Finding a crystal with a given band gap among crystals that contain titanium

We have 11 crystals that contain titanium. We want one with a band gap of 0.80 eV, give or take 0.10 eV. Each candidate is calculated separately with RPBE in GPAW. Before these calculations, the structures were relaxed. The method used for that step was r2SCAN. Here are the candidates with their mean atomic mass. These values are known in advance.

| candidate | mean atomic mass (u) |
|---|---|
| TiTa5Ru6 (P2/m) | 130 |
| BaSrHfTiO6 (F-43m) | 55 |
| Ba2ZrTiO6 (P4/mmm) | 51 |
| Zr2Ti2Pt3Si5 (C2) | 84 |
| TiAlWC (P6_3mc) | 68 |
| HfTiSe4 (P2_1/m) | 90 |
| ZrHf2TiSi4 (Pm) | 76 |
| TiRuO3 (Cc) | 39 |
| Ti2SnO6 (C2) | 34 |
| Zr2Ti2Si5Ge3 (C2) | 53 |
| ZrHf2TiO8 (P-42m) | 52 |

Earlier results for crystals that contain titanium show a trend. Those with a higher mean atomic mass mostly have a smaller band gap. We use this to guide our choice. We start with TiAlWC. The calculation gives 0.00 eV. This falls short of the target. Next we look for a lower mean atomic mass. We take Zr2Ti2Si5Ge3, whose mean atomic mass is 53 u. It yields 0.00 eV. The result is below what we want. We turn to TiRuO3, which has a lower mean atomic mass of 39 u. Its calculation gives 0.84 eV. This crystal is the one we wanted. The search ends after three runs.